This search goes through 9 crystals of space group I-42m until one reaches a Debye temperature of 153 K within 3 K. Calculations use PET-OMat-S in UPET 0.3.1, one candidate at a time. For each candidate, the mean nearest-neighbour distance is already known from previous calculations:

| candidate | mean nearest-neighbour distance (Å) |
|---|---|
| TaCu3Se4 | 2.435 |
| CoCu2SiTe4 | 2.573 |
| CdCu2PbTe4 | 2.678 |
| Mg2AlCuS4 | 2.332 |
| Ag2HgSiTe4 | 2.671 |
| LiAg2PS4 | 2.251 |
| CoCu2GeTe4 | 2.547 |
| MgAg2SiSe4 | 2.443 |
| Na2FeSnS4 | 2.437 |

In earlier results for crystals of space group I-42m, the Debye temperature is mostly lower where the mean nearest-neighbour distance is larger. The search relies on this within these crystals. First, Mg2AlCuS4 is calculated, giving a Debye temperature of 377 K. Since the value is too high, we choose CdCu2PbTe4, whose mean nearest-neighbour distance is larger at 2.678 Å. The result is 154 K. The search therefore ends here, with this crystal as the one sought.